## Target minimum direct gap for Bi2Te3 (R-3m): a scan over biaxial strain in the (0001) plane

The target is a minimum direct gap of 0.62 eV for Bi2Te3 (R-3m), with a tolerance of 0.01 eV. The setting varied is the biaxial strain in the (0001) plane. Each run uses HSE06@PBE in GPAW 26.7.0. The geometries used here come from an earlier relaxation with PBE+D3(BJ). The set of possible settings was limited to -1.6, -0.8, 0, +0.8 and +1.6 %.

The first run, at 0 %, gives 0.53 eV. This undershoots the target. To learn which way to move, we try +0.8 %. The result is 0.48 eV. The last two runs suggest, on a straight line, a setting of about -1.44 %. The closest available choice is -1.6 %, which gives 0.62 eV. The result falls within the tolerance. In total, the search took three runs.

For reference, every run from this screening is given below. The rows follow the order of execution.

| strain (%) | minimum direct gap (eV) |
|---|---|
| 0 | 0.53 |
| 0.8 | 0.48 |
| -1.6 | 0.62 |